The question: at which pressure does the lattice parameter c of Li2TaNbO6 (R-3) reach 13.7445 Å, within 0.0100 Å? We answer it with SevenNet-0 calculations in SevenNet 0.13.0. The setting is limited to a fixed set. It can take 0, 2, 4, 6 and 8 GPa, and nothing in between.

We start at 0 GPa. The result is 13.9013 Å. So far the value is too high. Physics helps here: pressure usually shortens the lattice parameters. The next run therefore uses 2 GPa and gives 13.8473 Å. A straight line through the last two runs reaches the target at about 5.8 GPa. The nearest available setting is 6 GPa. It gives 13.7434 Å. This meets the target of 13.7445 Å. The search took three runs.